Identification of a crystal with a specified electron affinity among films that contain oxygen

Among 14 films that contain oxygen, a crystal is sought whose electron affinity is 4.4 eV, to within 0.1 eV. For this purpose the electron affinity is calculated candidate by candidate with r2SCAN using VASP.

Values of the mean nearest-neighbour distance are available from earlier calculations for all candidates and are summarised in the following table.

| candidate | crystal structure | film | mean nearest-neighbour distance (Å) |
|---|---|---|---|
| V2CdO6(010) | C2/m | 5.4 Å | 1.7442 |
| ZrTiO4(001) | P2_1 | 10.2 Å | 1.9370 |
| Sc2O3(0001) | R-3c | 9.6 Å | 2.0306 |
| SiGeO4(001) | P-42_1m | 11.2 Å | 1.7909 |
| CsReO4(001) | I4_1/amd | 7.3 Å | 1.9594 |
| MgGeO2(001) | Pnma | 15.1 Å | 1.8945 |
| TaVO5(010) | P2_1/m | 7.4 Å | 1.7701 |
| MgZnO2(010) | Cm | 4.9 Å | 1.9002 |
| LiInO2(110) | I4_1/amd | 9.2 Å | 1.9975 |
| Ag2SO4(010) | Fddd | 5.7 Å | 1.7288 |
| MgO(001) | rock salt | 4.2 Å | 2.0982 |
| LuOF(0001) | R-3m | 18.6 Å | 2.2647 |
| CuRhO2(11-20) | R-3m | 9.2 Å | 1.8732 |
| La2O3(0001) | P-3m1 | 18.1 Å | 2.4311 |

In earlier results for films that contain oxygen, the electron affinity mostly falls as the mean nearest-neighbour distance rises, a larger mean nearest-neighbour distance going with a smaller electron affinity. This trend guides the selection. A value of 3.6 eV results for LiInO2(110), the first candidate. Since the value falls short of the target, a candidate with a smaller mean nearest-neighbour distance is chosen, namely MgGeO2(001) (1.8945 Å). The calculation yields 3.6 eV. This result is too low, so a crystal with a smaller mean nearest-neighbour distance is taken next: SiGeO4(001), with a mean nearest-neighbour distance of 1.7909 Å. It gives 5.1 eV. A straight line through the last two results places the target at a mean nearest-neighbour distance of about 1.8392 Å. Of the candidates left, CuRhO2(11-20) comes nearest, with 1.8732 Å, and it gives 4.4 eV. With this, the crystal that was sought has been found.